### Lattice parameter a of MgCN2 (R-3m) as a function of share of Mg replaced by Zn

This search varies the share of Mg replaced by Zn for MgCN2 (R-3m). The target is a lattice parameter a of 3.2449 Å, give or take 0.0010 Å. The calculations use r2SCAN in the unnamed plane-wave code. We can run at 0, 33.3, 66.7 and 100 %. No other settings are possible.

First run: at 33.3 %, the value is 3.2537 Å.

The value is above the target. The direction is not yet known, so a second run follows at 66.7 %. It gives 3.2450 Å. This falls within the tolerance of the target value, 3.2449 Å. The search ends after two runs.